**Finding the thickness of a film with (110) faces that gives NaCl (rock salt) its target minimum direct gap**

At which thickness of a film with (110) faces does the minimum direct gap of NaCl (rock salt) hit 6.307 eV, within 0.020 eV? We find out by running PBE0@PBE calculations in GPAW. Before these calculations, the structures were relaxed with a different method, PBE. Keep in mind that the calculations can only be done at 6, 10.1, 14.1 and 18.1 Å.

At 18.1 Å, the first result is 6.381 eV. Too high at the very first setting, which was already at the edge of the range. So the search can only continue on one side, and 14.1 Å is the next stop. It returns 6.355 eV. Right direction, not enough distance. The next run is further on, at 10.1 Å, and gives 6.293 eV. Close enough to the target of 6.307 eV, so we are done after three runs.